Which biaxial strain in the (100) plane brings ReMo3Se2S6 (Cm) to the wanted mean nearest-neighbour distance?

We look for the biaxial strain in the (100) plane at which the mean nearest-neighbour distance of ReMo3Se2S6 (Cm) reaches 2.4046 Å, within 0.0004 Å, and answer this with PBE+D3(BJ) calculations in VASP. At present the workflow accepts just the settings -2.25, -1.5, -0.75 and 0 %.

The first result is 2.4129 Å, at 0 %.

The result so far is too high. Since stretching a crystal usually moves its atoms apart, the search moves to −0.75 %, which gives 2.4100 Å.

By a linear estimate, the target lies at about −2.15 %. The run at −2.25 %, the nearest available setting, gives 2.4044 Å.

This lies within the tolerance, and the search closes after three runs.

We list the runs from this report in the table below, keeping the order in which they were made.

| strain (%) | mean nearest-neighbour distance (Å) |
|---|---|
| 0 | 2.4129 |
| −0.75 | 2.4100 |
| −2.25 | 2.4044 |